Setting the density of Pt (fcc) by adjusting the pressure

Question: for which pressure is the density of Pt (fcc) equal to 21.984 g/cm³, within 0.020 g/cm³? I settle it with calculations at the revTPSS level in VASP. Only the following settings can be computed: 0, 1.5, 3, 4.5 and 6 GPa.

A first run at 4.5 GPa yields 21.894 g/cm³.

The result is too low. I know that pressure raises the density, so the next setting is 6 GPa. It gives 21.997 g/cm³. This satisfies the tolerance, so no further run is needed.